## Which of the crystals of space group P4/mmm has the wanted net spin moment per atom

The task is to find which of 16 crystals of space group P4/mmm has a net spin moment per atom of 1.354 μB, within 0.070 μB. The net spin moment per atom is calculated for one candidate at a time, with r2SCAN in VASP. The geometries were taken from an earlier relaxation with PBEsol, a method different from the one used here.

Each candidate has already had its density of states near the Fermi level calculated, and these earlier results are summarised below.

```
candidate,DOS within 0.2 eV of the Fermi level (states/eV per atom)
LaEuMn2O6,0.650
Fe6RuGe,0.704
TiAl4Ag2Mo,0.422
ZrCrN2,0.319
Co2NiRu,1.086
VGe2Pb,0.458
AlFe3Co2,0.658
InCo6BiN2,0.545
Mn3Zn4Mo,0.533
Na5NiSN2,0.515
LaMnAg2,0.594
Co6WMo,0.402
NbFeSn2O6,0.107
CoNi6Pt,1.080
Sr2ZrOsO6,0.161
Mn2FeNi,0.496
```

For crystals of space group P4/mmm, earlier results indicate that the density of states near the Fermi level and the net spin moment per atom mostly rise together, with a higher density of states near the Fermi level going with a larger net spin moment per atom. We let this guide the search. For the first candidate, VGe2Pb, the calculation gives 0.416 μB. Since the result is below the target, we turn to a crystal with a higher density of states near the Fermi level, namely AlFe3Co2 (0.658 states/eV per atom). It gives 1.878 μB. A straight line through the last two results puts the target at a density of states near the Fermi level of about 0.586 states/eV per atom. Of the candidates left, LaMnAg2 comes nearest with 0.594 states/eV per atom, and it gives 1.087 μB. The linear estimate from the last two results is a density of states near the Fermi level of roughly 0.616 states/eV per atom. Among those left, LaEuMn2O6, at 0.650 states/eV per atom, is nearest, and its calculation gives 1.400 μB. We have therefore found the crystal in question and can stop here.